We ask at which volume per atom the pressure of Lu (bcc) reaches 2.0 GPa, within 0.4 GPa, and answer this with revPBE calculations in the unnamed plane-wave code. It should be kept in mind that the calculations were restricted to 27.062, 29.522, 30.752 and 31.982 Å³.

We begin at 30.752 Å³, where the calculation yields 0.0 GPa.

The current value is too low, and the physics offers a clear guide here: a smaller volume means a higher pressure. Following this, the search turns to 27.062 Å³, where the value is 6.3 GPa.

Fitting a straight line to the last two results gives an estimate of about 29.6 Å³. The nearest available choice is 29.522 Å³, where the calculation returns 1.8 GPa.

This meets the target of 2.0 GPa within the tolerance, which concludes the search after three runs.